The volume per atom of TaN (WC type) as a function of share of Ta replaced by Nb: locating the target

For TaN (WC type), we are looking for the share of Ta replaced by Nb that gives a volume per atom of 10.73 Å³ within 0.01 Å³. Each run is an r2SCAN+D3(BJ)-ATM+SOC calculation in the unnamed code. Only 0, 33.3, 66.7 and 100 % are open to us as settings for the runs.

We started at 100 % and got 10.79 Å³. A value that is too high from the very end of the range narrows things down to one side. Our next run therefore used 33.3 %, and it returned 10.74 Å³. This meets the target of 10.73 Å³ within the tolerance, and the search is finished.